# Selecting one of the crystals of space group Pm by its effective hole mass

I am looking for a crystal among 13 crystals of space group Pm whose effective hole mass is 0.609 mₑ, give or take 0.020 mₑ. Each candidate is calculated separately with LDA in GPAW 26.7.0.

For each candidate, the minimum direct gap is known from earlier calculations:

| candidate | minimum direct gap (eV) |
|---|---|
| KTlH4N2 | 1.451 |
| Mg3Cd4HgS8 | 1.239 |
| HfPtSe2S2 | 0.632 |
| Mg3Zn2Cd3Se8 | 1.163 |
| Mg3Cd4HgSe8 | 0.740 |
| Al2In2As3P | 0.770 |
| BaSrTe2O6 | 1.944 |
| Al3InN4 | 2.281 |
| Mg3Cd4HgTe8 | 0.828 |
| Zn5CdHg2Te8 | 0.457 |
| TaVO5 | 1.237 |
| Cd8Se7S | 0.476 |
| MgCd2HgTe4 | 0.498 |

Earlier results for crystals of space group Pm show that those with a larger minimum direct gap mostly have a larger effective hole mass. I used this to guide the choice.

The first calculation, for Cd8Se7S, gives an effective hole mass of 0.157 mₑ.

That is too low, so the next candidate should have a larger minimum direct gap. I chose TaVO5, whose minimum direct gap is 1.237 eV. It gives 1.835 mₑ.

From the last two runs, a straight line reaches the target at a minimum direct gap of about 0.681 eV. I took HfPtSe2S2 (0.632 eV), the nearest one left, and got 0.610 mₑ.

That matches the target of 0.609 mₑ, and the search ends after three runs.